Using PET-OMat-S+D3(BJ) in UPET, we calculate the Young's modulus of candidates from a set of 12 crystals that contain antimony, one at a time, until one lies within 1 GPa of 59 GPa.

Earlier calculations give the mean nearest-neighbour distance for each of the candidates, as listed below.

```json
[
  {"candidate": "Sb2Te2Se", "structure": "Cm", "mean nearest-neighbour distance (Å)": 2.9453},
  {"candidate": "Al2InSbAs2", "structure": "I-4m2", "mean nearest-neighbour distance (Å)": 2.5413},
  {"candidate": "Sb4S4I3Br", "structure": "Pm", "mean nearest-neighbour distance (Å)": 2.6987},
  {"candidate": "InBi2SbTeSe5", "structure": "Cm", "mean nearest-neighbour distance (Å)": 2.8182},
  {"candidate": "AlGaSbAs", "structure": "R3m", "mean nearest-neighbour distance (Å)": 2.5161},
  {"candidate": "MgGeSbAs", "structure": "I2_12_12_1", "mean nearest-neighbour distance (Å)": 2.5524},
  {"candidate": "GaIn4Sb3As2", "structure": "Cm", "mean nearest-neighbour distance (Å)": 2.6364},
  {"candidate": "In7Sb3As3P", "structure": "P1", "mean nearest-neighbour distance (Å)": 2.6588},
  {"candidate": "In3SbAs2", "structure": "Cm", "mean nearest-neighbour distance (Å)": 2.6768},
  {"candidate": "Bi6Sb2Te10SeS", "structure": "P1", "mean nearest-neighbour distance (Å)": 2.9836},
  {"candidate": "Bi4Sb3AsTe6Se6", "structure": "Pm", "mean nearest-neighbour distance (Å)": 2.9322},
  {"candidate": "Sb3AsTe4Se2", "structure": "R3m", "mean nearest-neighbour distance (Å)": 2.9080}
]
```

We can use a trend from earlier results here. For crystals that contain antimony, those with a larger mean nearest-neighbour distance mostly have a lower Young's modulus.

The first candidate is Bi4Sb3AsTe6Se6, and its Young's modulus comes out as 47 GPa.

To bring the result up, we choose InBi2SbTeSe5, whose mean nearest-neighbour distance of 2.8182 Å is smaller. Its result is 43 GPa.

The result for InBi2SbTeSe5 breaks the rule of thumb, a reminder that the mean nearest-neighbour distance is not the only factor. The search continues. To bring the result up, we choose GaIn4Sb3As2, whose mean nearest-neighbour distance of 2.6364 Å is smaller. Its result is 58 GPa.

This is the one we were looking for, found after three runs.